Among 9 crystals of space group P6/mmm, I looked for one with a maximum zone-centre phonon frequency without LO shift of 166.86 cm⁻¹ (within 30.00 cm⁻¹), calculating candidates one by one with LDA in SIESTA.

Earlier calculations provide the volume per atom for every candidate, as shown in the following table.

```
candidate,volume per atom (Å³)
VAl2,14.064
SrAu5,20.457
NbB2,8.970
Li3N,10.777
RbAu5,21.008
TaB2,8.845
VB2,7.566
BaAu5,21.202
ScRe6Ge6,15.610
```

Among crystals of space group P6/mmm, a larger volume per atom has generally gone together with a lower maximum zone-centre phonon frequency without LO shift in earlier results. The selection here is guided accordingly.

1. The calculation for Li3N, the first candidate, gives 726.29 cm⁻¹.
2. Since the result is above the target, I chose a crystal with a larger volume per atom, namely SrAu5 (20.457 Å³), which gave 206.97 cm⁻¹.
3. The value is too high. Moving to a larger volume per atom, the next candidate was BaAu5, with 21.202 Å³, and it gave 187.90 cm⁻¹.

This crystal is therefore the one that was sought.